Among 8 strontium vacancies, one with a defect formation energy of 12.54 eV within 0.20 eV is searched for. Each candidate is calculated in turn with PBE using GPAW. The maximum shift of a host atom of each candidate is known from earlier calculations and is listed below.

| candidate | crystal structure | defect | max. shift of a host atom (Å) |
|---|---|---|---|
| SrGa2H2 | P-3m1 | Sr vacancy, cell of 29 atoms | 0.103 |
| SrLi4 | P6_3/mmc | Sr vacancy, cell of 29 atoms | 0.076 |
| SrGe2 | CdI2 type | Sr vacancy, cell of 26 atoms | 0.061 |
| SrCaBr4 | R-3m | Sr vacancy, cell of 23 atoms | 0.130 |
| SrI2 | Pnma | Sr vacancy, cell of 23 atoms | 0.185 |
| BaSrF4 | Pmn2_1 | Sr vacancy, cell of 23 atoms | 0.498 |
| Sr2ZrSnO6 | I4/m | Sr vacancy, cell of 29 atoms | 0.269 |
| SrS | rock salt | Sr vacancy, cell of 31 atoms | 0.112 |

Earlier results for strontium vacancies show that those with a larger maximum shift of a host atom mostly have a higher defect formation energy. This is used to guide the choice of candidates.

A defect formation energy of 6.89 eV is obtained for the Sr vacancy in SrI2, the first candidate. This is too low, so a crystal with a larger maximum shift of a host atom is taken next: the Sr vacancy in BaSrF4, with 0.498 Å. It gives 12.64 eV. The crystal sought is thus identified after two runs.